At which biaxial strain in the (010) plane does the band gap of ZrTiO4 (P2/c) reach 4.008 eV, within 0.005 eV? We answer this with calculations using mBJ in VASP. The atomic positions and cells had already been relaxed with r2SCAN. The runs are limited to -3, -2, -1 and 0 %.

The first run is at 0 %. It gives 3.963 eV. The first run was made at an extreme setting. Its result was too low. That leaves only the settings on one side. The next choice is -1 %, which gives 4.010 eV. This result matches 4.008 eV within the tolerance. So the search is complete. Interpolation gives a finer answer. Exactly 4.008 eV would need about -0.96 %.